We search 10 sulfur vacancies in crystals that contain sulfur for one whose defect formation energy equals 2.0 eV within 0.1 eV. Each candidate in turn gets a calculation with PBEsol in GPAW.

The following table collects the maximum shift of a host atom of the candidates, as earlier calculations give it.

```
candidate   crystal structure                                                              defect  max. shift of a host atom (Å)
Cd2SeS                  P-4m2  S vacancy, +3% biaxial strain in the (001) plane, cell of 31 atoms                          0.681
CuS                  P6_3/mmc                           S vacancy (5-fold site), cell of 35 atoms                          0.572
ZrSnS4                   Imma                 S vacancy (next to 1 Sn and 2 Zr), cell of 23 atoms                          0.414
Na2S             antifluorite                                         S vacancy, cell of 47 atoms                          0.042
MoSeS                       –                                  S vacancy, sheet, cell of 35 atoms                          0.074
Mn2SeS                   R-3m                                         S vacancy, cell of 27 atoms                          0.184
PbS2                   I4/mcm                                         S vacancy, cell of 23 atoms                          0.192
TiSn3S8                  R-3m                 S vacancy (next to 2 Sn and 1 Ti), cell of 23 atoms                          0.505
Hf2Sn2SeS7                 Cm                           S vacancy (site 4 of 5), cell of 23 atoms                          0.435
Ge3TeSeS                 P3m1                                         S vacancy, cell of 23 atoms                          0.164
```

Earlier results for sulfur vacancies in crystals that contain sulfur show that those with a larger maximum shift of a host atom mostly have a lower defect formation energy, and this guides the choice of the next candidate. Starting with the S vacancy in Mn2SeS, we find a defect formation energy of 3.3 eV. This is too high, so the next candidate has a larger maximum shift of a host atom: the S vacancy in Hf2Sn2SeS7, with 0.435 Å. It gives 1.5 eV. From a straight line through the last two results, the target corresponds to a maximum shift of a host atom of about 0.365 Å. Of the crystals left, the S vacancy in ZrSnS4 (0.414 Å) fits best and returns 2.0 eV. The crystal thus fulfils the condition, and the search ends after three runs.